# Which of the crystals of three elements has the wanted density

A density of 2.35 g/cm³, to within 0.20 g/cm³, is wanted from among 12 crystals of three elements. The density is worked out in the unnamed plane-wave code with PBE, one crystal at a time. The candidates, with their known mean atomic mass:

```
candidate	structure	mean atomic mass (u)
ScSi2O3	P6/mmm	24.85
Mg3CdSe4	I-42m	62.65
Sr2TeO	R-3m	79.71
Cs3KSb	P4mm	111.92
Sc2ICl	P4/mmm	63.07
Pd3PtSe4	P4_2/m	103.78
K2ICl	R-3m	60.14
LiAl5B	R-3m	21.81
Ba3PdOs	P6_3/mmc	141.73
Na4HF3	Pm-3m	18.75
Na2IF	R-3m	47.97
AlB5P6	P3m1	22.24
```

Earlier results suggest a rule for crystals of three elements. Those with a higher mean atomic mass mostly show a higher density, and the next candidate is picked accordingly.

1. For Pd3PtSe4, the first candidate, the density is 8.39 g/cm³.
2. Too high. The next candidate should have a lower mean atomic mass, so Na4HF3 (18.75 u) is tried. It gives 2.36 g/cm³.

This is the crystal that was looked for, so the search ends here.